## Search among films that contain phosphorus for a chosen ionisation energy

Which of 13 films that contain phosphorus has an ionisation energy of 5.140 eV, within 0.030 eV? The ionisation energy is calculated for one candidate at a time with PBE in Quantum ESPRESSO. For each candidate, the band gap is known from earlier calculations. The values follow.

| candidate | crystal structure | film | band gap (eV) |
|---|---|---|---|
| Ga2InAsP2(100) | Imm2 | 6.1 Å | 0.527 |
| Al2AsP(100) | P-4m2 | 13.9 Å | 0.897 |
| In5As2P2N(11-20) | R3m | 8.3 Å | 0.720 |
| Al3In2As3P2(11-20) | R3m | 4.1 Å | 1.911 |
| Al2GaAs2P(010) | Cm | 4.0 Å | 1.929 |
| Hg2PBr(11-20) | R3m | 4.3 Å | 2.031 |
| Ga2SbP(11-20) | R3m | 8.3 Å | 0.936 |
| Ga3In2P5(100) | Imm2 | 6.0 Å | 0.698 |
| Al5As3P2(11-20) | R3m | 6.0 Å | 0.358 |
| Al2Ga2SbP2N(11-20) | – | 8 Å, N at the surface | 1.293 |
| In4SbAsP2(010) | Cm | 6.6 Å | 0.557 |
| Al3Ga2As3P2(100) | Imm2 | 4.0 Å | 1.939 |
| CdSnSbP(11-20) | R3m | 8.7 Å | 0.519 |

For films that contain phosphorus, the band gap and the ionisation energy mostly rise together. Earlier results show this. The choice of the next candidate follows it.

1. The first candidate is Hg2PBr(11-20). Its ionisation energy comes out at 5.831 eV.
2. Too high. Ga2InAsP2(100) is chosen next for its smaller band gap of 0.527 eV. The result is 5.151 eV.

The crystal meets the target. No further candidates are needed.